Aim: among 15 films with (11-20) faces, find one with an ionisation energy of 4.73 eV, within 0.07 eV. Candidates are calculated one by one with r2SCAN in GPAW 26.7.0. Values of band gap for the candidates come from earlier calculations and are given below.

| candidate | crystal structure | film | band gap (eV) |
|---|---|---|---|
| ZnCdHgTe3(11-20) | P3m1 | 4.5 Å | 2.147 |
| ZnCd2TeSe2(11-20) | P3m1 | 6.6 Å | 1.915 |
| GaInAs2(11-20) | R3m | 12.5 Å | 1.081 |
| ZnHgSe2(11-20) | P3m1 | 4.1 Å | 2.340 |
| KLuS2(11-20) | R-3m | 8.0 Å | 3.034 |
| CaBe2As2(11-20) | P-3m1 | 5.8 Å | 1.119 |
| Ga2BAs3(11-20) | P3m1 | 7.7 Å | 1.030 |
| CdSn2As2(11-20) | R-3m | 6.1 Å | 0.225 |
| InAlN2(11-20) | P3m1 | 8.3 Å | 1.109 |
| CdPbTeS(11-20) | R3m | 6.3 Å | 2.173 |
| MgCdSe2(11-20) | R-3m | 3.9 Å | 1.685 |
| Cd2HgS3(11-20) | P3m1 | 8.3 Å | 1.650 |
| Al2InPN2(11-20) | P3m1 | 5.2 Å | 0.810 |
| CaAgAs(11-20) | P6_3/mmc | 6.6 Å | 0.343 |
| Cd2SeS(11-20) | P3m1 | 8.4 Å | 2.108 |

For films with (11-20) faces, earlier results link a larger band gap with a higher ionisation energy in most cases. That trend steers the choice of candidate.

The first candidate is Al2InPN2(11-20), with an ionisation energy of 5.24 eV. That is too high, so next comes a crystal with a smaller band gap: CdSn2As2(11-20), at 0.225 eV. It gives 4.32 eV. On a linear estimate the target needs a band gap of about 0.486 eV. Among the remaining candidates, CaAgAs(11-20) is closest at 0.343 eV. Its result is 4.52 eV. The search stops here without a result. The target was 4.73 eV. Going by the rule and the values gathered, the band gap should lie between 0.343 eV and 0.810 eV, yet no candidate still to be tried falls within those bounds. CaAgAs(11-20) came closest, at 4.52 eV.